We have 8 crystals that contain hafnium to choose from. We want one with a mean nearest-neighbour distance of 2.648 Å, give or take 0.007 Å. Each candidate is calculated in turn with r2SCAN+D3(BJ) in the unnamed plane-wave code. We do not need to calculate the mean atomic mass. It is known for all candidates:

```
candidate      structure  mean atomic mass (u)
HfCdO3               R-3                    68
Zr3HfO8             Pmm2                    48
Ba2HfO4           I4/mmm                    74
Zr2HfTe2Se2S2         C2                    93
BaSrHf2O6         Pmc2_1                    68
ZrHf2WO8           P-4m2                    63
HfV3N4            I4/mmm                    48
HfNbCN               R3m                    74
```

Earlier results for crystals that contain hafnium link the two properties: a higher mean atomic mass mostly comes with a larger mean nearest-neighbour distance. This holds for crystals that contain hafnium, and we use it to guide the choice.

1. The first candidate is HfNbCN. Its mean nearest-neighbour distance comes out as 2.235 Å.
2. Too low. The next candidate should have a higher mean atomic mass. We choose Zr2HfTe2Se2S2, whose mean atomic mass is 93 u, and get 2.648 Å.

This is the crystal we were looking for.